## Finding the pressure that gives SrS (rock salt) the wanted mean nearest-neighbour distance

I need the pressure at which SrS (rock salt) has a mean nearest-neighbour distance of 2.97 Å, with a tolerance of 0.01 Å. To find it I ran r2SCAN calculations in VASP 6.6.1 at several settings. Only the following settings can be run: 0, 1.5, 3 and 6 GPa.

The first run, at 0 GPa, gives 3.02 Å. Status: the value is too high. From physics, pressure usually brings the atoms closer together. I therefore ran 3 GPa next, which returned 2.97 Å. That meets the target within tolerance. I ended the search after two runs.